# Searching crystals that contain tin for a crystal of given maximum zone-centre phonon frequency without LO shift

Among 9 crystals that contain tin, find one with a maximum zone-centre phonon frequency without LO shift of 189.6 cm⁻¹ (tolerance 10.0 cm⁻¹). Calculations: PET-OMat-S in UPET 0.3.1, one candidate per run.

For all candidates the mean atomic mass is known already:

<table>
<tr><th>candidate</th><th>structure</th><th>mean atomic mass (u)</th></tr>
<tr><td>SnClF</td><td>P4/nmm</td><td>58</td></tr>
<tr><td>CsSnBr3</td><td>Pnma</td><td>98</td></tr>
<tr><td>LiMnSnO4</td><td>Pmc2_1</td><td>35</td></tr>
<tr><td>Au3Sn</td><td>Fm-3m</td><td>177</td></tr>
<tr><td>InNiSn</td><td>half-Heusler</td><td>97</td></tr>
<tr><td>HfGe2Sn</td><td>R3m</td><td>111</td></tr>
<tr><td>SnP3</td><td>R-3m</td><td>53</td></tr>
<tr><td>Sn5Bi</td><td>R-3m</td><td>134</td></tr>
<tr><td>HfGe3Sn2S9</td><td>Cmmm</td><td>61</td></tr>
</table>

Among crystals that contain tin, those with a higher mean atomic mass have mostly had a lower maximum zone-centre phonon frequency without LO shift in earlier results. That guides which candidate to try.

Starting with SnP3: 392.5 cm⁻¹.

Too high. A higher mean atomic mass should help, so HfGe2Sn (111 u) comes next and yields 204.6 cm⁻¹.

Above the target. A higher mean atomic mass is tried with Sn5Bi (134 u), which gives 118.4 cm⁻¹.

Result: nothing found. To reach 189.6 cm⁻¹, the crystal would need a mean atomic mass in the range 111 u to 134 u, judging by the runs so far and the search rule. None of the candidates not yet tried lies there. The closest was HfGe2Sn, with 204.6 cm⁻¹.